**Searching crystals of space group P6_3mc for a wanted formation energy**

Which crystal should we pick? The candidates are 10 crystals of space group P6_3mc. The goal is a formation energy of 0.463 eV/atom, within 0.030 eV/atom. We compute the formation energy of each candidate separately, with PET-OMat-S in UPET 0.3.1. Before we start, here is the mean nearest-neighbour distance of each candidate, taken from earlier calculations.

| candidate | mean nearest-neighbour distance (Å) |
|---|---|
| In2BN3 | 1.87 |
| KMgAs | 2.89 |
| TaAlMoC | 2.30 |
| TaSiC2 | 1.97 |
| TiCuSn | 2.65 |
| Cs3K3ZnSe4 | 3.03 |
| LuScOs4 | 2.74 |
| GdCuSn | 2.80 |
| NbSiC2 | 1.97 |
| SiC3 | 1.65 |

We can use a trend seen in crystals of space group P6_3mc. Those with a larger mean nearest-neighbour distance mostly have a lower formation energy.

1. The first candidate is TiCuSn. Its formation energy comes out at -0.223 eV/atom.
2. To bring the value up, the next candidate has a smaller mean nearest-neighbour distance: In2BN3 (1.87 Å). The result is 0.214 eV/atom.
3. Since the value is too low, a crystal with a smaller mean nearest-neighbour distance is chosen next. This is SiC3, with 1.65 Å, and it gives 0.442 eV/atom.

This crystal meets the target, 0.463 eV/atom, and we stop after three runs.